**Screening crystals that contain tellurium by density**

Search among 11 crystals that contain tellurium for a density of 5.7 g/cm³ within 0.1 g/cm³, calculating one candidate at a time with OFR2 in VASP. Mean atomic mass, already known, for each candidate:

```
candidate	structure	mean atomic mass (u)
Sr2CaTe3	P-3m1	99.69
Cd4TeSeS2	Cm	90.04
GeTe	R3m	100.11
BiTe	rock salt	168.29
PdTeSe	P3m1	104.33
MgTe	NiAs type	75.95
Cd2TeSe	P-4m2	107.85
TiTe	WC type	87.73
Lu2SnTe	I-42d	149.06
Cd4TeSe3	P-43m	101.77
BiTe	zinc blende	168.29
```

For crystals that contain tellurium, earlier results link a higher mean atomic mass mostly to a higher density, which guides the next choice.

First candidate: Lu2SnTe, density 6.5 g/cm³. To bring the result down, Cd2TeSe was tried, having a lower mean atomic mass of 107.85 u. It gives 5.8 g/cm³. This crystal meets the target of 5.7 g/cm³ within tolerance. Search ends.